Search for the biaxial strain in its plane at which GeSnBi4Te8 (single layer) reaches a given ionisation energy

Goal: an ionisation energy of 5.13 eV for GeSnBi4Te8 (single layer), within 0.01 eV, by varying the biaxial strain in its plane. All runs use PBE in VASP 6.6.1. Crystal structures come from a prior relaxation with r2SCAN. Runs are possible only at 0, +1.2, +2.4 and +3.6 %.

The search starts at 0 % with a result of 4.97 eV. The first run was made at an end of the range, and its value falls short of the target. This leaves settings on one side only, and +1.2 %, run next, gives 5.05 eV. From a straight line through the last two results, the target lies near +2.4 %. At +2.4 %, the closest available setting, the result is 5.13 eV. This meets the target 5.13 eV within the tolerance. The search ends here, after three runs.